Films that contain germanium: search for a prescribed work function

Among 11 films that contain germanium, which one has a work function of 4.23 eV, to within 0.03 eV? Candidates are calculated one after the other with r2SCAN in VASP 6.6.1. For all candidates, the mean nearest-neighbour distance has already been calculated. The values are collected below.

```
candidate      crystal structure    film  mean nearest-neighbour distance (Å)
Ti2SiGe(010)                C2/m   9.1 Å                                2.612
NiPtGe2(100)              Pmn2_1   7.2 Å                                2.383
NiPdGe2(100)              Pmn2_1   5.3 Å                                2.357
Ge2Sn3(100)               P4/mbm  12.0 Å                                2.886
Ni3Ge(111)            Cu3Au type   6.1 Å                                2.465
CoNiSiGe(110)               Pmm2   8.9 Å                                2.316
LaRhGe3(100)                I4mm   4.4 Å                                2.611
IrGe(010)                   Pnma   7.1 Å                                2.416
WGe2(100)                 I4/mmm   5.0 Å                                2.542
GeC5(11-20)                 P3m1   4.1 Å                                1.526
TiGe2(001)                  Fddd   6.5 Å                                2.648
```

In earlier results for films that contain germanium, those with a larger mean nearest-neighbour distance have mostly shown a smaller work function. The search makes use of this relation when selecting candidates.

1. The first candidate is Ni3Ge(111), whose work function comes out as 4.87 eV.
2. The value lies above the target. The search therefore moves to Ge2Sn3(100), whose mean nearest-neighbour distance of 2.886 Å is larger, and obtains 4.22 eV.

With this result the search is complete after two runs. The crystal matches 4.23 eV within the tolerance.